A target band gap among crystals with the cubic perovskite structure

Among 9 crystals with the cubic perovskite structure, we look for one with a band gap of 3.135 eV, to within 0.300 eV. Each candidate is calculated in turn with revTPSS, using VASP. Before these calculations, the structures had been relaxed with a different method, r2SCAN.

Each candidate's mean atomic mass is known in advance. Here they are.

| candidate | mean atomic mass (u) |
|---|---|
| RbCaF3 | 37 |
| RbCdF3 | 51 |
| CsSnI3 | 126 |
| CsSnCl3 | 72 |
| RbMgF3 | 33 |
| BaTiO3 | 47 |
| RbHgF3 | 69 |
| CsPbBr3 | 116 |
| CsSnBr3 | 98 |

Among crystals with the cubic perovskite structure, a higher mean atomic mass has mostly gone with a smaller band gap in earlier results. We use this to decide which candidate to try.

The first candidate is RbCaF3, and its band gap comes out as 6.866 eV.

We are above the target, so we move to a higher mean atomic mass and take CsSnCl3 (72 u). The result is 0.891 eV.

The straight line through the two most recent results meets the target at a mean atomic mass near 59 u. So RbCdF3 is next, at 51 u, and it gives 3.326 eV.

At 3.326 eV, RbCdF3 lies within the tolerance, so the search ends after three runs.